Determining the pressure needed for a given mean nearest-neighbour distance of Sn (diamond)

Here the aim is to adjust the pressure until the mean nearest-neighbour distance of Sn (diamond) comes within 0.005 Å of 2.785 Å. Each run is a calculation with PBEsol in Quantum ESPRESSO. It should be kept in mind that runs are possible at 0, 2, 4 and 6 GPa and at no other settings.

Our starting point is 0 GPa, which gives 2.828 Å.

The value so far is too high. We know that pressure usually brings the atoms closer together, so the next setting to try is 4 GPa. It gives 2.753 Å.

A straight line through the last two results reaches the target at about 2.3 GPa. The nearest available setting is 2 GPa, which gives 2.787 Å.

The result meets the target of 2.785 Å within the tolerance, and no further runs are needed.